The aim is to find, among 13 crystals of space group Imm2 that contain phosphorus, one with a Young's modulus of 57.8 GPa within 1.0 GPa. Candidates are calculated one after the other with PET-OMAD-S+D3(BJ) in UPET. The following table gives each candidate with its formation energy, taken from earlier calculations.

```
candidate    formation energy (eV/atom)
Al5As2P3                          -0.45
Ga3SbAsP                          -0.20
Al4B4SbAsP6                       -0.10
In3AsP2                           -0.14
Al3In2P5                          -0.36
Ga2In3AsP4                        -0.21
In5As2P3                          -0.14
Al3In2As4P                        -0.27
AlGaInP3                          -0.33
Al6GaAs6P                         -0.36
Al3AsP2                           -0.46
Ga5As2P3                          -0.33
In3SbAsP                          -0.06
```

Earlier results for crystals of space group Imm2 that contain phosphorus show that those with a higher formation energy mostly have a lower Young's modulus. This trend guides the choice of candidates.

1. We start with Al4B4SbAsP6, which gives 136.7 GPa.
2. The value is too high, so we turn to In3SbAsP, whose formation energy is higher at -0.06 eV/atom. Its result is 58.2 GPa.

This crystal meets the target of 57.8 GPa within the tolerance, and the search stops.